For 10 crystals that contain carbon, the minimum direct gap is computed one by one with PBE using Quantum ESPRESSO 7.5, until a value of 1.0 eV within 0.1 eV is found.

Known values of the mean atomic mass are given for all candidates in the following table.

| candidate | mean atomic mass (u) |
|---|---|
| CaCO3 (Ama2) | 20.02 |
| Li2CO3 (P6_3/mcm) | 12.31 |
| HfTiSi2C4 (P3m1) | 41.32 |
| Cs2PtC2 (P-3m1) | 96.98 |
| ZrSi4C5 (R3m) | 26.36 |
| Al4C3 (R-3m) | 20.57 |
| Si6GeC7 (I-4m2) | 23.23 |
| Ga4C3 (R-3m) | 44.99 |
| Na2PtC2 (P-3m1) | 53.02 |
| B4C3 (R-3m) | 11.32 |

The choice is guided by earlier results for crystals that contain carbon, in which the minimum direct gap is mostly smaller where the mean atomic mass is higher.

The first crystal calculated is Na2PtC2, with a minimum direct gap of 0.4 eV. As the value lies below the target, HfTiSi2C4 is selected, having a lower mean atomic mass of 41.32 u. It gives 1.1 eV. This crystal is accordingly taken as the one that was looked for, and no further crystals are examined.